## Adjusting biaxial strain in the (001) plane to reach a target effective electron mass in AlGa5P6 (Cm)

For AlGa5P6 (Cm), the biaxial strain in the (001) plane is varied until the effective electron mass comes to 0.300 mₑ within 0.002 mₑ, with each run calculated by PBEsol in VASP. Runs are possible only at the following settings: 0, +1.5, +3 and +4.5 %.

At 0 %, the first result is 0.203 mₑ. Too low at the extreme setting means the remaining settings are all on one side. The next run uses +1.5 % and returns 0.286 mₑ. The last change moved toward the target without reaching it, and +4.5 %, further on, gives 0.305 mₑ. With the target between the values at +1.5 % and +4.5 %, a run at +3 % follows, giving 0.300 mₑ. With this result inside the tolerance, no further runs are needed.